Tuning the lattice parameter a of BaO (NiAs type) through the pressure

Which pressure brings the lattice parameter a of BaO (NiAs type) to 3.686 Å, give or take 0.010 Å? The answer comes from PBEsol calculations in VASP 6.6.1. The data set covers 0, 4, 8, 12 and 16 GPa and no intermediate settings.

A first calculation at 0 GPa yields 3.746 Å. The value so far is too high. Since pressure usually shortens the lattice parameters, the next run uses 4 GPa, which gives 3.683 Å. That result is close enough to 3.686 Å, and the search stops after two runs.